At which thickness of a film with (001) faces does MgO (rock salt) have a band gap of 4.079 eV? We accept a deviation of 0.009 eV. The calculations use SCAN in VASP 6.6.1. The crystal structures were relaxed beforehand with another method, PBEsol. You can run the calculation at 6.3, 8.4, 10.5 and 12.6 Å, but at no other setting.

The first run is at 8.4 Å. It gives 4.174 eV.

This is too high. One run does not show which way to go. So we make a second run at 6.3 Å. It gives 4.073 eV.

We are close enough to 4.079 eV now, so we stop. In total we made two runs.